**Tuning the density of Ca3SbAs (Pmm2) by biaxial strain in the (001) plane**

For Ca3SbAs (Pmm2), the biaxial strain in the (001) plane is sought that gives a density of 2.909 g/cm³ to within 0.006 g/cm³. Each setting is evaluated with PBE in VASP 6.6.1. Because the runs were restricted to -1, 0, +1 and +2 %, intermediate settings are not considered here.

At 0 %, the initial calculation yields 2.869 g/cm³.

It is known that stretching a crystal usually lowers its density. With the current value too low, the search therefore continues at -1 %, where the result is 2.908 g/cm³. The result is close enough to the target value of 2.909 g/cm³, so the search ends after two runs.